# H5C9SClO (P-1): setting the band gap by pressure

Sought here is the pressure that gives H5C9SClO (P-1) a band gap of 1.602 eV within 0.006 eV. The values come from TASK in VASP. All crystal structures had been relaxed with HSE06+D3 before these calculations. Sampling is restricted to 0, 0.5, 1 and 2 GPa, with nothing in between.

First run: 0 GPa, giving 1.641 eV.
Starting from an extreme setting gave a value that was too high. That leaves settings on one side only, and 0.5 GPa comes next, with a result of 1.602 eV.
Target reached: 0.5 GPa gives 1.602 eV, close enough to 1.602 eV, after two runs in all.